Which thickness of a film with (010) faces gives Mg4Te3Se (Cm) an electron affinity of 3.205 eV, within 0.010 eV? We address this with PBE calculations in GPAW. Calculations are available only at 4.5, 6.8, 9 and 11.3 Å.

We start at 11.3 Å. This gives 3.367 eV. The first run used a setting at one end of the range and gave a value that is too high. Only settings on one side remain. The next run therefore uses 9 Å, which gives 3.351 eV. The change moved toward the target but fell short. The next run goes further, to 6.8 Å. This yields 3.207 eV. This is within the tolerance, so no further run is needed.

The full sequence of runs is summarized below.

```
thickness (Å)  electron affinity (eV)
11.3                            3.367
9                               3.351
6.8                             3.207
```